Goal for Ge2TeSe (Cm): find the biaxial strain in the (010) plane at which its volume per atom reaches 25.3 Å³, within 0.1 Å³. We calculate this with r2SCAN in GPAW. The available settings are limited to -2, -1, 0, +1 and +2 %, and the answer must be sought among these.

Starting point 0 %, result 25.6 Å³. With the value too high and knowing that stretching a crystal usually gives it more volume, we step over to -1 %. That run gives 25.2 Å³. That is within the tolerance, so the search stops here after two runs.